Goal: the pressure where Co2PdRuSi8 (Pmmm)'s lattice parameter a comes to 3.688 Å, within 0.005 Å. Calculations are done with r2SCAN in the unnamed plane-wave code. We can run the calculation at 0, 4, 8, 12 and 16 GPa only.

The first run is at 0 GPa. It gives 3.765 Å.

The result is too high. Recall that pressure usually shortens the lattice parameters. We therefore try 4 GPa and get 3.735 Å.

From the last two runs, a straight line puts the target at about 10.3 GPa. The nearest setting is 12 GPa. There we get 3.685 Å.

The result is close enough to 3.688 Å. The search ends after three runs.